Which biaxial strain in the (001) plane brings the birefringence of HfGeO4 (I4_1/a) to -0.071, within 0.001? r2SCAN calculations in the unnamed code give the answer. We can run at -1.2, 0, +1.2 and +2.4 % only.

Starting at 0 % gives -0.059. This is above the target. With a single run the direction is unclear, so +1.2 % is tried next: -0.067.

Right direction, not far enough. Next is +2.4 %, which gives -0.073. The target of -0.071 falls between the results for +1.2 % and +2.4 %, and neither is close enough. The best available is +2.4 %, with -0.073. Interpolating linearly between the two gives about +2.0 %.